This search looks for the pressure at which the band gap of KCl (rock salt) comes to 5.50 eV, to within 0.02 eV. WC calculations, run in FLEUR MaX-R8.1. Before this step, each structure was relaxed with r2SCAN. We can compute at 0, 1, 2, 3 and 4 GPa, and at no setting in between.

The first calculation, at 1 GPa, returns 5.26 eV. The value falls short of the target. A probe at 2 GPa returns 5.38 eV. The last two runs put the target at about 3.0 GPa on a straight line. The closest setting, 3 GPa, gives 5.49 eV. The target is met within tolerance after three runs. No further runs.